Among 9 point defects in crystals that contain gallium, which one has a change in volume per atom of 4.4 %, within 0.2 %? Calculations with GFN1-xTB in tblite 0.8.0 check one candidate at a time.

We already have the distance to the site's neighbours of each candidate from earlier calculations. They are listed below.

| candidate | crystal structure | defect | mean distance to neighbours (Å) |
|---|---|---|---|
| Ga3AlAs4 | P-4m2 | 16.7% Sn, +1% biaxial strain in the (001) plane | 2.71 |
| Al3Ga4SbAs6 | I-4m2 | 8.33% C | 2.10 |
| Ga4SbAsP2 | P3m1 | Se-doped, cell of 32 atoms | 2.59 |
| Ga3InAs4 | P3m1 | P-doped, cell of 48 atoms | 2.45 |
| Al4Ga2As5P | Cm | Sb-doped, cell of 36 atoms | 2.59 |
| AlGa2As2P | P3m1 | Te-doped, cell of 24 atoms | 2.75 |
| Al2Ga3InP6 | P3m1 | 11.1% Si | 2.28 |
| Ga6BiAs5 | Cm | Ge-doped, cell of 36 atoms | 2.50 |
| Al2GaAs2P | Cm | 25% Te | 2.67 |

For point defects in crystals that contain gallium, those with a larger distance to the site's neighbours mostly have a larger change in volume per atom. This guides the choice. The calculation for Se-doped Ga4SbAsP2 comes first. It gives a change in volume per atom of 0.2 %. Too low. Next is Ga3AlAs4 with 16.7% Sn, whose distance to the site's neighbours is larger (2.71 Å). The result is 1.7 %. This is too low, so we need a larger distance to the site's neighbours. Te-doped AlGa2As2P has 2.75 Å. Its result is 4.5 %. So this is the crystal we wanted. It meets 4.4 %.